We look for the strain along [010] under uniaxial stress at which TiSi2O6 (C2) has a volume per atom of 14.03 Å³ (to within 0.03 Å³), using LAK in VASP. Runs can be performed at -2, -1, 0, +1 and +2 %, but not at any intermediate setting.

At 0 %, the first result is 14.20 Å³. So far the value is too high. We know that stretching a crystal usually gives it more volume, so the search continues with -2 % and obtains 13.95 Å³. Fitting a straight line to the last two runs gives about -1.4 %. Running at -1 %, the nearest setting, yields 14.09 Å³. Between the neighbouring settings -2 % and -1 % the result passes through 14.03 Å³, yet neither run falls within the tolerance. Of the two, -1 % is closer, giving 14.09 Å³. Interpolating linearly, we expect the target at roughly -1.4 %.